## Finding the pressure that gives ZrGe2SnO6 (R3m) a target lattice parameter a

Aim: find the pressure at which ZrGe2SnO6 (R3m) has a lattice parameter a of 5.705 Å, within 0.003 Å, using PBEsol in VASP. We can run at 0, 3, 6 and 9 GPa only.

A first run at 0 GPa yields 5.750 Å. Because pressure usually shortens the lattice parameters, a value that is too high points to 6 GPa as the next setting. It gives 5.707 Å. This is within tolerance of the target, so the search ends.